### Which of the films with (100) faces has the desired minimum direct gap?

Here, 12 films with (100) faces are candidates for a minimum direct gap of 1.798 eV, with a tolerance of 0.090 eV. Their minimum direct gaps are calculated singly with r2SCAN, run in VASP 6.6.1, until one fits.

Each candidate's mean nearest-neighbour distance is known from earlier work of this kind and is shown in the following table.

| candidate | crystal structure | film | mean nearest-neighbour distance (Å) |
|---|---|---|---|
| SnO2(100) | rutile | 7.3 Å | 2.02 |
| Sn4PbSe5(100) | I4/mmm | 8.5 Å | 2.79 |
| Zn3Se2S(100) | Cmc2_1 | 11.7 Å | 2.36 |
| CuBiSeO(100) | P4/nmm | 7.8 Å | 2.27 |
| HfNbNO3(100) | P2_1 | 14.9 Å | 1.99 |
| Ga3Sb2As(100) | I-4m2 | 8.5 Å | 2.55 |
| Al2GaAs3(100) | Imm2 | 12.1 Å | 2.44 |
| Ga3Sb2P(100) | Imm2 | 4.2 Å | 2.41 |
| HfO2(100) | P4_2/nmc | 7.1 Å | 2.00 |
| HfTiO4(100) | Pmma | 5.8 Å | 1.91 |
| In3As2P(100) | I-4m2 | 6.4 Å | 2.59 |
| Cd5TeSe2S2(100) | I-4m2 | 6.5 Å | 2.58 |

The choice of candidates is guided by a trend seen in earlier results for films with (100) faces, in which a larger mean nearest-neighbour distance is mostly accompanied by a smaller minimum direct gap.

1. The first candidate is HfO2(100), whose minimum direct gap comes out as 4.402 eV.
2. The result exceeds the target, and the search turns to a larger mean nearest-neighbour distance. The choice is In3As2P(100), at 2.59 Å, which yields 1.219 eV.
3. The target should lie near a mean nearest-neighbour distance of 2.48 Å, by a straight line through the last two results. Al2GaAs3(100) has 2.44 Å, the nearest value left. The calculation gives 1.627 eV.
4. A linear estimate from the last two results gives a mean nearest-neighbour distance of about 2.38 Å. Zn3Se2S(100) is nearest among those left. Its mean nearest-neighbour distance is 2.36 Å, and it gives 2.648 eV.
5. Linear estimation gives a mean nearest-neighbour distance of about 2.43 Å for the target. Among the candidates left, Ga3Sb2P(100) lies nearest at 2.41 Å, and its result is 1.738 eV.

This is the crystal the search was meant to find, and it took five runs to reach it.